We ask at which strain along [0001] under uniaxial stress the uniaxial stress of Th2Sn3Bi3 (R-3m) reaches −2.1 GPa, within 0.3 GPa. PBEsol calculations in the unnamed code answer this. Calculations are available only at -3, -1.5, +1.5 and +3 %.

At +1.5 %, the result is 1.1 GPa. The current result is too high. It is known that more stretching needs more tensile stress. The search therefore moves to −3 %, which gives −3.0 GPa. Drawing a straight line through the last two results points to about −2.0 %. At the nearest setting, −1.5 %, the result is −1.5 GPa. Results for −3 % and −1.5 % enclose the target of −2.1 GPa. These settings are neighbours, and both miss the tolerance. The best result is −1.5 GPa, for −1.5 %. Interpolating linearly gives an estimate of about −2.1 %.

The table below lists all runs in the order in which they were made.

```
strain (%)  uniaxial stress (GPa)
1.5                           1.1
−3                           −3.0
−1.5                         −1.5
```